The aim was to find the biaxial strain in the (100) plane at which the reflectance at 589 nm of Mg2SiSnAs4 (I-4) reached 24.68 %, within 0.09 %. Each run was an mTASK calculation in VASP. Relaxed structures were taken from prior HSE06 calculations. Runs were possible only at -2, -1, 0, +1 and +2 %.

The search began at -2 %, which gave 23.90 %.

The value from the first run, made at the edge of the available settings, was too low. This left settings on one side only. -1 % came next and gave 23.97 %.

This moved toward the target without reaching it, so the search continued in the same direction to 0 %, which gave 24.17 %.

A straight line through the last two runs reached the target at about +2.5 %. The nearest available setting was +2 %, which gave 24.93 %.

The straight line through the two latest points met the target at about +1.3 %. At +1 %, the nearest available setting, the result was 24.46 %.

Between the adjacent settings +1 % and +2 %, the result passed through 24.68 % without either value landing within the tolerance. The recorded best was +1 %, with 24.46 %. On a straight line between the two results, the target would be reached at about +1.5 %.

The table below gives the full list of runs described above, ordered as they were made.

| strain (%) | reflectance at 589 nm (%) |
|---|---|
| -2 | 23.90 |
| -1 | 23.97 |
| 0 | 24.17 |
| 2 | 24.93 |
| 1 | 24.46 |